Finding the biaxial strain in the (100) plane that gives AlIn3Sb2As2 (C2) its desired band gap

Calculations with r2SCAN, performed in VASP 6.6.1, are used to locate the biaxial strain in the (100) plane at which AlIn3Sb2As2 (C2) has a band gap of 0.541 eV, within 0.010 eV. Within this study, a crystal can be computed at -1.6, -0.8, 0, +0.8 and +1.6 % only.

A first calculation at 0 % yields 0.488 eV. Too low, then, though one run cannot tell which way to adjust. A second run at −0.8 % produces 0.536 eV. The value is acceptably close to 0.541 eV, and no further runs are required.